## Among crystals that contain gallium, one crystal with the wanted shear modulus

Among 12 crystals that contain gallium, the search is for a crystal with a shear modulus of 88.65 GPa, allowing 5.00 GPa. Each candidate's shear modulus is computed in turn with PET-OMAD-S+D3(BJ) in UPET 0.3.1. Each candidate's mean nearest-neighbour distance is known from earlier work of this kind and is shown in the following table.

```
candidate          mean nearest-neighbour distance (Å)
AlGa2Sb3 (I-4m2)                                  2.62
AlGa3BiAs3 (Amm2)                                 2.46
YScGaN3 (P3m1)                                    2.22
AlGaInN3 (Cm)                                     1.93
Al3GaInAs5 (Pm)                                   2.44
Ga2Cu2SeS3 (C2)                                   2.26
Sc2AlGa2N5 (R3m)                                  2.12
Y2Sc3GaN6 (C2/m)                                  2.21
ScAl4GaN6 (Cm)                                    1.90
AlGaInAs3 (Cm)                                    2.46
Sc2GaIn3N6 (C2/m)                                 2.20
GaAlN2 (R-3m)                                     2.04
```

Previous results for crystals that contain gallium reveal that the mean nearest-neighbour distance and the shear modulus tend to move in opposite directions, those with a larger mean nearest-neighbour distance mostly having a lower shear modulus. This helps to narrow the search. For Al3GaInAs5, the first crystal examined, the result is 32.92 GPa. Too low, then. Moving to a smaller mean nearest-neighbour distance leads to Sc2GaIn3N6 (2.20 Å), for which the calculation returns 106.36 GPa. A linear estimate from the last two results gives a mean nearest-neighbour distance of about 2.26 Å. Ga2Cu2SeS3 is nearest among those left. Its mean nearest-neighbour distance is 2.26 Å, and it gives 31.88 GPa. Linear estimation gives a mean nearest-neighbour distance of about 2.21 Å for the target. Among the candidates left, Y2Sc3GaN6 lies nearest at 2.21 Å, and its result is 119.15 GPa. The target should lie near a mean nearest-neighbour distance of 2.23 Å, by a straight line through the last two results. YScGaN3 has 2.22 Å, the nearest value left. The calculation gives 88.18 GPa. The result identifies this crystal as the one sought, which concludes the search.